A formation energy of -1.0296 eV/atom, to within 0.0700 eV/atom, is sought among 10 crystals that contain iron. One candidate at a time is calculated with PBE in the unnamed plane-wave code. The mean nearest-neighbour distance of each candidate is known from earlier calculations and is listed in the following table.

```
candidate        structure  mean nearest-neighbour distance (Å)
Na3LiFe4O8              P1                                1.952
BaHfFe2O6           P4/mmm                                2.041
LiHf2FeO6               R3                                2.028
Cr3Fe3Ge2            P-6m2                                2.492
Fe3Co4Pt5             Pmmm                                2.618
Fe6Co4NiPt            C2/m                                2.467
VFeSb         half-Heusler                                2.508
Fe7Co4Pt3           P4/mmm                                2.536
LaFe2Ir2As12          C2/m                                2.437
Fe3NiPt               P2/m                                2.518
```

Among crystals that contain iron, those with a larger mean nearest-neighbour distance have mostly been found to have a higher formation energy as well. The choice is guided accordingly.

The first crystal calculated is Fe6Co4NiPt, with a formation energy of -0.0244 eV/atom. As the value lies above the target, LiHf2FeO6 is selected, having a smaller mean nearest-neighbour distance of 2.028 Å. It gives -2.5936 eV/atom. As the value lies below the target, LaFe2Ir2As12 is selected, having a larger mean nearest-neighbour distance of 2.437 Å. It gives -0.4630 eV/atom. Too high a value calls for a smaller mean nearest-neighbour distance, and BaHfFe2O6, with 2.041 Å, is calculated next, yielding -1.8940 eV/atom. On the basis of the results obtained and the rule by which the search was guided, the wanted crystal is expected to have a mean nearest-neighbour distance between 2.041 Å and 2.437 Å. No untried candidate falls within this range, and the search is therefore closed without a match. The closest result, -0.4630 eV/atom, was obtained for LaFe2Ir2As12.